The target is an elastic constant C44 of 26.3 GPa, with a tolerance of 4.0 GPa. We compute candidates from 14 crystals of space group I4/mmm one after the other, using PET-OMat-S in UPET. The table below lists the volume per atom of each candidate from earlier calculations.

```
candidate   volume per atom (Å³)
Co2NiCu                    11.08
Sn5Te4S                    31.40
Ta8Cr                      17.58
Ir3Ru2Si10                 15.54
FeCo8                      10.97
ZrHf4N5                    11.75
LaMnPb2                    27.74
Zn2AlCo3                   11.80
Au5Pd3                     16.87
Zr2TaN3                    11.66
Mn3Fe2                     11.11
ZrV2Co2                    14.78
Hf2WC3                     11.74
HfTi6N7                     9.99
```

Among crystals of space group I4/mmm, a larger volume per atom has mostly gone together with a lower elastic constant C44 in earlier results, and the search makes use of this.

Candidate one is ZrHf4N5, which yields 103.1 GPa. This is too high, so we take a crystal with a larger volume per atom next: Ta8Cr, whose volume per atom is 17.58 Å³. It gives 35.0 GPa. The result lies above the target. We move to a larger volume per atom and choose LaMnPb2 (27.74 Å³), which yields 24.5 GPa. The result lies within the tolerance. We take this crystal as the answer and end the search.